Screening crystals that contain tellurium by Young's modulus

Task: among 10 crystals that contain tellurium, find one with a Young's modulus of 60.78 GPa, within 2.00 GPa. Each candidate is calculated separately with PET-MAD-S 1.6 in UPET. For each candidate, the volume per atom was obtained in earlier calculations. The values are collected here.

```
candidate,structure,volume per atom (Å³)
CaSnTe2,P4/mmm,32.358
Cs2Te,P6_3/mmc,47.411
Zn2CdHgTe4,Cm,31.809
ZnCdTe2,I-42d,31.675
ZnHg2Te2S,P3m1,29.985
Ge2PbTe3,P-3m1,29.406
Zn3CdTe4,P-43m,30.101
ScInGeTe4,Cmme,30.325
Mg3Cd3Te5Se,P3m1,33.364
Mg5Te4S,I4/mmm,24.822
```

In earlier results for crystals that contain tellurium, crystals with a larger volume per atom mostly show a lower Young's modulus. That is the rule used here to select candidates.

The first candidate is Mg3Cd3Te5Se, with a Young's modulus of 31.45 GPa. That is too low, so the next candidate should have a smaller volume per atom: Mg5Te4S, with 24.822 Å³. It gives 74.34 GPa. The last two results, joined by a straight line, point to a volume per atom of about 27.523 Å³. Of those left, Ge2PbTe3 with 29.406 Å³ is nearest. It yields 71.12 GPa. Since the result is too high, we pick a crystal with a larger volume per atom, namely CaSnTe2 (32.358 Å³), and get 61.55 GPa. Here the search ends, since this is the crystal we wanted.